We look for the pressure that gives Fe6TeSe5 (R32) a maximum atomic spin moment of 2.75 μB, within 0.02 μB. Each run is an RPBE calculation in VASP 6.6.1. Before these calculations, the structures had been relaxed with PBE. Runs were possible at a fixed set of settings only. These were 0, 2, 4 and 8 GPa.

A first calculation at 0 GPa gives 2.82 μB. With 2 GPa, the value is 2.75 μB. This setting comes next because the first run, at one end of the range, gave a value that was too high. Only one side was left to try. The value is within the tolerance. No further runs are needed.